### Young's modulus of crystals of two elements: search for a target value

Which of 12 crystals of two elements has a Young's modulus of 105 GPa within 10 GPa? Candidates are calculated one after the other with PET-MAD-S 1.6 in UPET 0.3.1. Values of mean nearest-neighbour distance for each candidate, from earlier calculations, are listed below.

```
candidate            mean nearest-neighbour distance (Å)
Ti3W5 (Im-3m)                                     2.7483
Nb3Te4 (P6_3/m)                                   2.8039
TaPd8 (I4/mmm)                                    2.7227
CdTe (rock salt)                                  3.0445
LaPt2 (cubic Laves)                               2.9288
LaHg (CsCl type)                                  3.3776
AuSn (R-3m)                                       2.8604
Zn2Cu3 (R-3m)                                     2.5450
RuP2 (Pnnm)                                       2.2741
Pt3Ru7 (Amm2)                                     2.6694
Mg2Cu5 (I4/mmm)                                   2.5707
ZnNi (CsCl type)                                  2.4646
```

Earlier results for crystals of two elements show that those with a larger mean nearest-neighbour distance mostly have a lower Young's modulus. This guides the choice of candidates.

The search starts with Pt3Ru7, which gives 332 GPa. Since the value is above the target, LaHg is chosen next for its larger mean nearest-neighbour distance of 3.3776 Å. It yields 40 GPa. Since the value is below the target, CdTe is chosen next for its smaller mean nearest-neighbour distance of 3.0445 Å. It yields 67 GPa. Too low. Moving to a smaller mean nearest-neighbour distance, the next run is LaPt2 (mean nearest-neighbour distance 2.9288 Å), with a result of 107 GPa. This meets the target of 105 GPa, so the search ends with this crystal after four runs.